**On the strain along [001] under uniaxial stress required for a chosen band gap in MgCdW2O8 (P2)**

The aim is to find the strain along [001] under uniaxial stress that brings the band gap of MgCdW2O8 (P2) to 3.27 eV with a tolerance of 0.01 eV. Calculations are carried out at the MS2 level in GPAW. The calculations employ structures relaxed in advance with r2SCAN. Runs are available exclusively at 0, +1.2, +2.4 and +3.6 %, and no intermediate settings were examined.

Starting at +3.6 %, we obtain 3.22 eV. Because the first run, performed at the limiting setting, fell short of the target, the search is confined to one side, and +1.2 % is evaluated next, yielding 3.31 eV. The last two runs, joined by a straight line, indicate a setting of about +2.3 %. The nearest available choice is +2.4 %, returning 3.27 eV. The result agrees with 3.27 eV to within the tolerance, so the search ends here, after three runs in total.